**The electron affinity of films that contain sulfur: a search for a wanted value**

Here we search 13 films that contain sulfur for an electron affinity of 4.150 eV, allowing 0.080 eV. The calculations use LDA in SIESTA and treat one candidate at a time.

Before starting, it helps to recall the band gap of the candidates, known from earlier calculations:

| candidate | crystal structure | film | band gap (eV) |
|---|---|---|---|
| ZnCd2Te2S(010) | Imm2 | 8.6 Å | 1.093 |
| Al2S3(10-10) | R-3c | 7.0 Å | 2.048 |
| CaSO4(001) | Cmcm | 7.0 Å | 5.792 |
| SrCu2S2(101) | I4/mmm | 10.7 Å | 0.742 |
| HfSO(001) | P2_13 | 5.6 Å | 2.499 |
| MgZnSeS(11-20) | P3m1 | 12.1 Å | 2.534 |
| Hg3TeS2(110) | – | 7 Å, S at the surface | 0.493 |
| NaAlSeS(11-20) | R3m | 9.0 Å | 1.814 |
| Bi3SbTe4S2(010) | Cm | 6.3 Å | 0.555 |
| Cd2TeS(110) | – | 9 Å, S at the surface | 1.075 |
| Cd2SeS(100) | Pmn2_1 | 6.2 Å | 2.060 |
| GaInTeS(100) | Pmn2_1 | 8.2 Å | 0.493 |
| MgCdTeS(11-20) | R3m | 8.6 Å | 1.917 |

The choice is guided by what earlier results show for films that contain sulfur. Within this group, a larger band gap mostly comes with a smaller electron affinity. The calculation for GaInTeS(100) comes first and gives 4.996 eV. Since the value is too high, the next candidate should have a larger band gap. We take NaAlSeS(11-20), with 1.814 eV, which gives 3.013 eV. From a linear estimate based on the last two runs, the target should lie at a band gap near 1.057 eV. The closest candidate left is Cd2TeS(110), with 1.075 eV. Its result is 4.583 eV. A linear estimate gives a band gap of about 1.279 eV. Among the remaining candidates, ZnCd2Te2S(010) comes closest at 1.093 eV. It gives 4.186 eV. This crystal is the one we were looking for, so the search ends here.